The question here is at which pressure the lattice parameter b of Ni5Ge3 (C2/c) reaches 6.60 Å, within 0.01 Å, and calculations with PET-OMAD-S in UPET 0.3.1 are used to answer it. It should be kept in mind that the available settings are restricted to 0, 5, 10, 15 and 20 GPa, and no calculation can be performed between or beyond them.

At 0 GPa, the starting point, the result is 6.66 Å. It is known that pressure usually shortens the lattice parameters. With the current value too high, this fixes the side on which the search must continue, and the run with 10 GPa returned 6.55 Å. The last two runs, joined by a straight line, suggest that the target is reached at about 5.5 GPa. We therefore take 5 GPa, the nearest setting, and obtain 6.60 Å. This lies within the tolerance, and the search ends here.